The search covers 14 films with (110) faces. Its aim is an ionisation energy of 5.3 eV, within 0.1 eV. Each step is one calculation with LAK in VASP 6.6.1. These calculations start from structures relaxed with PBE.

Earlier calculations provide the band gap for all candidates. The table gives them.

| candidate | crystal structure | film | band gap (eV) |
|---|---|---|---|
| GeSe2(110) | I-42d | 15.0 Å | 1.866 |
| HgSe(110) | zinc blende | 20.0 Å | 0.229 |
| GdVO4(110) | I4_1/amd | 5.1 Å | 3.486 |
| KNaCl2(110) | – | 8 Å, K at the surface | 5.132 |
| Y2Si2SeO6(110) | – | 11 Å, Se at the surface | 4.365 |
| LaYSc2In2N6(110) | – | 10 Å, La at the surface | 0.823 |
| InP(110) | zinc blende | 10.5 Å | 1.672 |
| GaP(110) | zinc blende | 5.8 Å | 0.975 |
| AlSb(110) | zinc blende | 4.4 Å | 1.732 |
| SnS(110) | Pnma | 7.6 Å | 1.384 |
| Ge5Sn(110) | C2/m | 7.9 Å, H-capped | 1.810 |
| CdTe(110) | zinc blende | 9.4 Å | 1.816 |
| Cd3Se2S(110) | Cmc2_1 | 8.5 Å | 2.150 |
| LiSi2N3(110) | Cmc2_1 | 13.8 Å | 4.334 |

This search draws on earlier results for films with (110) faces. In those, the ionisation energy was mostly higher when the band gap was larger. The next candidate is chosen accordingly.

For CdTe(110), the first candidate, the ionisation energy is 5.5 eV. This is above the target. The next candidate should have a smaller band gap. The choice is InP(110) (1.672 eV), which gives 5.6 eV. The step to InP(110) went the wrong way. The rule of thumb does not always hold. The band gap is one factor among others. Since the result is above the target, I picked SnS(110), with a smaller band gap of 1.384 eV. Its result is 5.3 eV. This crystal meets the target of 5.3 eV. The search ends here.